The question here is at which pressure the density of Cd5Te3Se2 (I-4m2) reaches 5.59 g/cm³, within 0.02 g/cm³, and we answer it with PET-OMat-S calculations in UPET. What we have to work with is a fixed set of settings, namely 0, 1, 2, 3 and 4 GPa.

First we try 0 GPa. That gives 5.44 g/cm³.

The value so far is too low, and since pressure raises the density, the next setting to try is 1 GPa, which gives 5.58 g/cm³. This lands close enough to 5.59 g/cm³, so we are done after two runs.